At which biaxial strain in the (001) plane does the mean nearest-neighbour distance of CoCu2SnS4 (Fmm2) reach 2.254 Å, within 0.001 Å? This question is answered by calculations with PBEsol in VASP. The setup permits calculations at -1, 0, +1 and +2 %, and no other values can be chosen.

The first run, at 0 %, gives 2.251 Å. The value obtained so far is too low. Since stretching a crystal usually moves its atoms apart, the next run uses +2 %, which gives 2.261 Å. The last two runs suggest, by a linear estimate, a setting of about +0.6 %. The closest one available is +1 %, and it yields 2.256 Å. The results for the neighbouring settings 0 % and +1 % enclose the target of 2.254 Å, but both miss the tolerance. Of the two, +1 % is closer, at 2.256 Å. A linear fit between them suggests that the target would be met at about +0.6 %.

A complete list of the runs, given in the order in which they were performed, appears in the table below.

```
strain (%)  mean nearest-neighbour distance (Å)
0                                         2.251
2                                         2.261
1                                         2.256
```